A target minimum direct gap among crystals with the wurtzite structure

The task is to identify which of 15 crystals with the wurtzite structure reaches a minimum direct gap of 5.8 eV within 0.2 eV. Calculations with PBE0@PBE in GPAW treat one candidate at a time. The crystal structures used in these calculations had previously been relaxed with r2SCAN. The following table gives the known mean atomic mass of every candidate.

```
candidate  mean atomic mass (u)
MgO                       20.15
BP                        20.89
ZnS                       48.72
AlN                       20.49
InP                       72.90
MgSe                      51.64
GaAs                      72.32
MgTe                      75.95
SiC                       20.05
AlAs                      50.95
MgS                       28.18
AlP                       28.98
ZnO                       40.69
CdTe                     120.00
SiGe                      50.36
```

For crystals with the wurtzite structure, earlier results indicate that the mean atomic mass and the minimum direct gap mostly move in opposite directions: a higher mean atomic mass tends to accompany a smaller value of minimum direct gap. The choice of candidates follows this. The first candidate is ZnO, with a minimum direct gap of 3.3 eV. Too low a value calls for a lower mean atomic mass, so MgO (20.15 u) follows. It gives 5.9 eV. This crystal matches the target 5.8 eV, so the search stops here after two runs.